Candidates among crystals that contain selenium for a required formation energy

A formation energy of -0.5355 eV/atom, to within 0.0300 eV/atom, is sought among 11 crystals that contain selenium. One candidate at a time is calculated with SevenNet-0 in SevenNet. The following table gives the mean atomic mass, already known, for every candidate.

```
candidate      structure  mean atomic mass (u)
Hg8Te3Se2S3         P4mm                   140
ScAlGaInSe6           R3                    73
Mg5HgSe2S4          P3m1                    51
Zn2SeS              R-3m                    60
TiCu4GeSe6            Cm                    71
Zr2HfTiSe8         P-4m2                    87
CaMnSe2         I4_1/amd                    63
Zr2Sn2Te3SeS4         Pm                    84
Mg4TeSeS2            R3m                    46
ZnAlGaSe4            I-4                    68
Mg4Te2SeS             Pm                    58
```

For crystals that contain selenium, a higher formation energy has mostly been found together with a higher mean atomic mass in earlier results, and candidates are chosen on this basis.

A first calculation is made for CaMnSe2, giving -1.1796 eV/atom.

Since the result is too low, a higher mean atomic mass is required. The candidate Zr2HfTiSe8 (87 u) gives -1.1019 eV/atom.

As the value lies below the target, Hg8Te3Se2S3 is selected, having a higher mean atomic mass of 140 u. It gives 0.0924 eV/atom.

On the basis of the results obtained and the rule by which the search was guided, the wanted crystal is expected to have a mean atomic mass between 87 u and 140 u. No untried candidate falls within this range, and the search is therefore closed without a match. The closest result, -1.1019 eV/atom, was obtained for Zr2HfTiSe8.